The aim is to find a crystal among 12 crystals that contain cadmium whose density is 6.78 g/cm³, accurate to 0.10 g/cm³. Candidates are run one at a time with PET-OMat-S in UPET. The table below gives the mean atomic mass of each candidate, which is already known.

\begin{tabular}{lr}
\hline
candidate & mean atomic mass (u) \\
\hline
Cd4TeSe3 (Pm-3m) & 102 \\
Li2CdSiSe4 (I-4) & 59 \\
ZnCd3SeS3 (Imm2) & 72 \\
Cd3CoSe3S (Amm2) & 83 \\
Mg3Cd3As4 (P-42m) & 71 \\
MnCdTeSe (P3m1) & 93 \\
Cd6SeS5 (Cm) & 76 \\
ZnBe2CdSe4 (Cm) & 64 \\
Mg5CdSe6 (Cm) & 59 \\
Zn3Cd3TeSe3S2 (P31m) & 80 \\
CdSiAs2 (R3m) & 73 \\
CsLiCdF4 (P4/mmm) & 47 \\
\hline
\end{tabular}

Earlier results for crystals that contain cadmium show that those with a higher mean atomic mass mostly have a higher density, which guides the choice.

We start with CdSiAs2, which gives 4.68 g/cm³.

This is below the target, so we move to a crystal with a higher mean atomic mass, namely Cd4TeSe3 (102 u), which gives 6.73 g/cm³.

This is the crystal in question, found after two runs.